Target: band gap of Al2GaB3N6 (Amm2) equal to 3.39 eV, within 0.02 eV. The pressure needed is found from HSE06@PBE calculations in GPAW 26.7.0. The crystal structures had been relaxed beforehand with PBE+D3(BJ). Calculations can be carried out at 0, 1, 2, 3 and 4 GPa and at no other settings.

The first run is made at 0 GPa. Result: 3.56 eV. Since the first run, at the outermost setting, came out too high, the search is confined to the settings on one side of it. The next run, at 1 GPa, gave 3.46 eV.

A straight line through the last two runs reaches the target at about 1.7 GPa. The nearest available setting, 2 GPa, gives 3.39 eV. The result lies within the tolerance of the target, so the search was ended after three runs.